Which of 10 crystals of space group R3c has a transverse speed of sound of 3.6 km/s, within 0.1 km/s? The transverse speed of sound is calculated with MACE-MPA-0 in MACE 0.3.16, one candidate at a time. The mean atomic mass of each candidate, known beforehand, is listed below.

| candidate | mean atomic mass (u) |
|---|---|
| ScFeO3 | 29.76 |
| TiInO3 | 42.14 |
| AlInSe3 | 75.74 |
| VInO3 | 42.75 |
| LuGaO3 | 58.54 |
| AlGaO3 | 28.94 |
| AlInS3 | 47.60 |
| ScInO3 | 41.55 |
| MgTiO3 | 24.03 |
| AlInO3 | 37.96 |

The mean atomic mass serves as a guide here, since earlier results for crystals of space group R3c show that a higher mean atomic mass mostly comes with a lower transverse speed of sound.

We start with VInO3 and obtain 3.2 km/s. Too low, so next comes a crystal with a lower mean atomic mass: AlInO3, at 37.96 u. It gives 3.9 km/s. Linear estimate: mean atomic mass ≈ 40.01 u. Closest remaining candidate: ScInO3, at 41.55 u. Result: 3.6 km/s. This is the crystal that was looked for. Total: three runs.